The question is at which share of In replaced by Al the lattice parameter c of Ga3InN4 (Cm) reaches 5.67 Å, within 0.01 Å. We answer it with PBEsol calculations in VASP. The available runs are at 0, 33.3, 66.7 and 100 % only.

Run one, at 100 %: 5.48 Å. The first run used a setting at the end of the range. Its result was too low. Only settings on one side remain. The next run uses 66.7 %. It gives 5.53 Å.

Right direction, too short a step. At 0 %, further on, we get 5.67 Å. The result matches 5.67 Å within the tolerance, which ends the search after three runs.

For reference, the table collects all runs from above in the order they were carried out.

```
share replaced (%),c (Å)
100,5.48
66.7,5.53
0,5.67
```